This report tracks a search among 9 crystals that contain tin for a band gap of 2.510 eV within 0.100 eV, using HSE06 in VASP, one candidate per run. Relaxation of the structures was done earlier, with PBE.

Known mean atomic masses of the candidates:

```
candidate,structure,mean atomic mass (u)
ZnCdSnO4,Pmc2_1,51.5
SiSn,Pmm2,73.4
SnPbBi2O6,R-3,84.0
MgGeSn2O6,R3,43.0
Ti2SnPbO6,P4/mmm,51.8
SnPb2Se3,P-3m1,128.3
Sn5Te3SeS,I4mm,108.7
KScSn2O6,Amm2,41.7
SiGe4SnN8,C2/m,39.2
```

In earlier results for crystals that contain tin, the band gap is mostly smaller where the mean atomic mass is higher. This is used to pick candidates. Run 1, SiSn: 0.363 eV. Below target. The next candidate, SiGe4SnN8, has a lower mean atomic mass of 39.2 u and gives 2.511 eV. The target of 2.510 eV is met, and the search ends with this crystal.